We want to find the strain along [100] under uniaxial stress at which BaZr3Pb2O9 (Amm2) has a band gap of 3.012 eV, give or take 0.010 eV. To find it, we run PBEsol in VASP. The set of possible runs is limited to 0, +1, +2 and +3 %.

At 0 %, the first calculation comes out at 3.185 eV. So the opening run was at the edge of the range, and it gave too high a value. There is no room to go further out, which means every remaining candidate is on one side. We take +2 % next and get 3.048 eV.

We moved in the right direction but fell short, so the next run is further on, at +3 %, giving 2.981 eV. Neither +2 % nor +3 % gives a result within the tolerance of the goal, even though 3.012 eV lies between them and they are neighbours. The closer one is +3 %, which gives 2.981 eV. Interpolating linearly between the two results, we would expect to reach the target at about +2.5 %.